**The bulk modulus of crystals that contain lead: a search for a target value**

The task is to find, among 8 crystals that contain lead, a crystal with a bulk modulus of 95.67 GPa, give or take 2.00 GPa. Calculations with PBEsol, carried out in the unnamed code, are made for one candidate after another. The table below lists, for each candidate, the mean nearest-neighbour distance obtained in earlier calculations.

| candidate | mean nearest-neighbour distance (Å) |
|---|---|
| RuPbO3 (cubic perovskite) | 2.127 |
| SnPb3Te4 (Cmmm) | 3.185 |
| ThPb (R-3m) | 3.423 |
| SnPb6S7 (R-3m) | 2.934 |
| Pb8Te4SeS3 (R-3m) | 3.043 |
| K4PbP2 (R-3m) | 3.032 |
| Pb3SeS2 (I4/mmm) | 2.946 |
| Sn3PbSe2S2 (P4/mmm) | 2.942 |

For crystals that contain lead, earlier results suggest that the mean nearest-neighbour distance and the bulk modulus tend to move in opposite directions: a larger mean nearest-neighbour distance mostly comes with a lower bulk modulus. This guides the choice of candidates.

The first candidate is K4PbP2, and its bulk modulus comes out as 14.54 GPa. Because the last value is too low, the next candidate should have a smaller mean nearest-neighbour distance. RuPbO3, at 2.127 Å, is chosen and yields 189.55 GPa. Being above the target, the result points toward a larger mean nearest-neighbour distance, so we calculate Pb3SeS2 (2.946 Å) and find 57.42 GPa. That result is too low, so a crystal with a smaller mean nearest-neighbour distance comes next: SnPb6S7, whose mean nearest-neighbour distance is 2.934 Å. It gives 59.69 GPa. At this point the search comes to an end without finding the crystal it was after. Both the guiding rule and the earlier results indicate a mean nearest-neighbour distance between 2.127 Å and 2.934 Å, but among the candidates not yet tried there is none whose mean nearest-neighbour distance lies between these bounds. The closest of the computed values was that of SnPb6S7, namely 59.69 GPa.